A crystal with a target net spin moment per atom among crystals of three elements

A net spin moment per atom of 1.288 μB, within 0.050 μB, is the target. The 10 candidates are crystals of three elements, and each is calculated individually with WC in Quantum ESPRESSO 7.5. The structures were not relaxed at the level used here. They were relaxed beforehand with r2SCAN. For each candidate, the density of states near the Fermi level is available from earlier calculations. The table that follows gives these values.

| candidate | DOS within 0.2 eV of the Fermi level (states/eV per atom) |
|---|---|
| InFeCo2 (Heusler) | 0.388 |
| Cu2SiO4 (I-42m) | 0.385 |
| FeCo2Pb (Heusler) | 1.297 |
| SrRuO3 (cubic perovskite) | 0.439 |
| Fe2NiSn (F-43m) | 0.671 |
| Fe2CoSn (F-43m) | 0.749 |
| HfTiBr6 (Fm-3m) | 0.606 |
| KFe2As2 (I4/mmm) | 0.780 |
| Y2NiO4 (I4/mmm) | 0.219 |
| HfTiCl6 (Fm-3m) | 0.590 |

Earlier results for crystals of three elements show that those with a higher density of states near the Fermi level mostly have a larger net spin moment per atom. This guides the choice of candidates.

Beginning with Fe2CoSn, the calculated net spin moment per atom is 1.392 μB. Since the result is too high, Fe2NiSn is chosen next for its lower density of states near the Fermi level of 0.671 states/eV per atom. It yields 1.300 μB. The result meets the target of 1.288 μB within the tolerance. This crystal is the one sought, and the search ends after two runs.